# Setting the lattice parameter a of SiGe3 (P-4m2) by adjustment of share of Ge replaced by Sn

At which share of Ge replaced by Sn does the lattice parameter a of SiGe3 (P-4m2) come to 4.3422 Å, within 0.0200 Å? Calculations with PBEsol, performed in VASP, are used to answer this. Only the following settings can be evaluated: 0, 33.3, 50, 83.3 and 100 %.

At 33.3 %, the initial run gives 4.1247 Å.

The value is too low, and one run alone does not indicate the direction of change. A second run at 83.3 % gives 4.3517 Å.

This meets the tolerance, and the search is complete after two runs.

By interpolation between the runs, a value of exactly 4.3422 Å corresponds to about 81.2 %.